Calculations with PBEsol in VASP are used to find the biaxial strain in the (010) plane that brings the density of CoNiRu2Si4 (Cmmm) to 7.68 g/cm³ within 0.01 g/cm³. Only the following settings can be evaluated: 0, +0.5, +1 and +1.5 %.

An initial run is made at +0.5 % and gives 7.65 g/cm³. With the result too low, the next setting is chosen on the side indicated by physics: stretching a crystal usually lowers its density. The run at 0 % returns 7.68 g/cm³. This meets the tolerance, and the search is complete after two runs.